### Locating the biaxial strain in the (0001) plane that gives BaPb3 (R-3m) a chosen volume per atom

Calculations with r2SCAN, run in VASP 6.6.1, are used to find the biaxial strain in the (0001) plane at which BaPb3 (R-3m) has a volume per atom of 33.593 Å³ to within 0.050 Å³. Only the following settings can be calculated: -2.25, -1.5, -0.75 and 0 %.

A first run at -2.25 % yields 33.227 Å³.

-1.5 % is chosen next because the value is too low and stretching a crystal usually gives it more volume. It gives 33.591 Å³.

With 33.591 Å³ at -1.5 %, the target of 33.593 Å³ is reached after two runs.